We determine the pressure at which the shear modulus of MgSe (rock salt) reaches 52.5 GPa, within 0.5 GPa, using PBEsol calculations in Quantum ESPRESSO. Calculations are available only at 0, 1.5, 3, 4.5 and 6 GPa.

We begin at 1.5 GPa, which gives 47.1 GPa. With the value too low and only one point available, the direction is unclear. A second run at 3 GPa gives 49.8 GPa. A straight line through the last two runs reaches the target at about 4.5 GPa. The nearest available setting, 4.5 GPa, gives 52.2 GPa. The result meets the target of 52.5 GPa within the tolerance, ending the search after three runs.